**Tuning the volume per atom of Cd3Hg2Te5 (R3m) by varying the biaxial strain in the (100) plane**

Runs with PBE in VASP 6.6.1 were used to locate the biaxial strain in the (100) plane at which the volume per atom of Cd3Hg2Te5 (R3m) equals 36.300 Å³ to within 0.080 Å³. Only -2, -1, 0, +1 and +2 % are available as settings for the runs.

Starting at 0 %, the result is 36.542 Å³. So far the value is too high. The next setting follows from the fact that stretching a crystal usually gives it more volume, which points to -1 %. Its result is 36.131 Å³. No available setting hits 36.300 Å³ within the tolerance. The target falls between -1 % and 0 %, and of these -1 % comes closest with 36.131 Å³. Linear interpolation between them puts the target at roughly -0.6 %.